The question is at which biaxial strain in the (001) plane the minimum direct gap of Zr3HfO8 (P-4m2) reaches 4.217 eV, within 0.030 eV. I approached it with PBE calculations in VASP. It should be said that the calculations are restricted to -1.5, 0, +1.5 and +3 %.

At +3 %, the calculation gives 3.637 eV.

With the first run at the end of the available range giving a value that is too low, all remaining settings lie on one side of it. Of these, +1.5 % is tried next and gives 3.941 eV.

A straight line through the last two runs reaches the target at about +0.1 %. The nearest available setting is 0 %, which gave 4.122 eV.

The direction was correct but the step too short, so I went on to -1.5 %, which gave 4.231 eV.

This meets the target within the tolerance. The search is complete after four runs.

By interpolating the calculated results, the setting for exactly 4.217 eV comes out at approximately -1.31 %.